Using GLLB-SC in GPAW, we calculate the band gap of 14 crystals that contain germanium one after another until one reaches 0.991 eV within 0.200 eV. All crystal structures are relaxed beforehand with PBEsol.

The following table gives the mean atomic mass of each candidate, available before the search.

\begin{tabular}{lrr}
\hline
candidate & structure & mean atomic mass (u) \\
\hline
Ge2SeS & Cm & 64.07 \\
Si5GeN8 & I-4 & 23.22 \\
Ti3GeO8 & P2/m & 28.69 \\
CdGeO3 & R-3 & 46.61 \\
Ge2SnPbBi4Te10 & P1 & 143.50 \\
Hf2GeO6 & C222 & 58.40 \\
GeS & R3m & 52.34 \\
GeSn3Te4 & R3m & 117.39 \\
MgGeSe3 & R3c & 66.77 \\
GeSnO4 & P-42\_1m & 42.56 \\
ZnTl2GeSe4 & I-42m & 107.83 \\
SiGe3C4 & P-43m & 36.75 \\
Sr3GeSe & P3m1 & 82.89 \\
Ge3SnSe8 & P-4 & 80.70 \\
\hline
\end{tabular}

The choice follows a trend from earlier results for crystals that contain germanium: those with a higher mean atomic mass mostly show a smaller band gap.

The first candidate, Sr3GeSe, gives 1.601 eV. Since the result is too high, the next candidate has a higher mean atomic mass. For ZnTl2GeSe4 (107.83 u), we obtain 1.083 eV. This crystal therefore matches the target of 0.991 eV, and the search stops after two runs.